The task is to find, among 11 crystals that contain nitrogen, one whose minimum direct gap is 5.494 eV to within 0.100 eV. Each candidate is calculated separately with GLLB-SC in GPAW 26.7.0. These calculations use structures that had already been relaxed with PBEsol. For all candidates, the mean atomic mass is known in advance:

| candidate | mean atomic mass (u) |
|---|---|
| Si3Ge3N8 (C2) | 30 |
| SiGe5N8 (Pm) | 36 |
| NaSbN2 (R-3m) | 43 |
| Al2BN3 (P-3m1) | 18 |
| Al2InBN4 (P-42m) | 29 |
| BN (zinc blende) | 12 |
| HfSnN2 (Ima2) | 81 |
| ScAl2N3 (P3m1) | 23 |
| Mg2GeSnN4 (Pc) | 37 |
| ZnSiN2 (Pna2_1) | 30 |
| Sr2BN2Cl (R-3m) | 42 |

Earlier results for crystals that contain nitrogen show that those with a higher mean atomic mass mostly have a smaller minimum direct gap. This guides the choice.

The search starts with NaSbN2, which gives 3.539 eV. Since the value is too low, we choose Si3Ge3N8, whose mean atomic mass is lower, at 30 u. Its result is 4.795 eV. The linear estimate from the last two results is a mean atomic mass of about 23 u. Of the crystals left, ScAl2N3, at 23 u, is nearest, and it gives 5.521 eV. Since this result lies within the tolerance, this crystal is the one sought.